At which strain along [100] under uniaxial stress does the minimum direct gap of Si5GeN8 (Pm) reach 4.180 eV, within 0.006 eV? Runs with GFN1-xTB in tblite answer this. The available settings are -1.6, -0.8, 0, +0.8 and +1.6 %. No other setting can be run.

The search begins at +0.8 %, with a result of 4.044 eV. Too low, but the direction is not yet clear from a single run. A second run at -0.8 % gives 4.163 eV. The step helped but fell short. Further on, at -1.6 %, the result is 4.194 eV. No available setting meets the tolerance. The target of 4.180 eV falls between the results of the adjacent settings -1.6 % and -0.8 %, with -1.6 % the closer at 4.194 eV. By linear interpolation the target would be reached at about -1.24 %.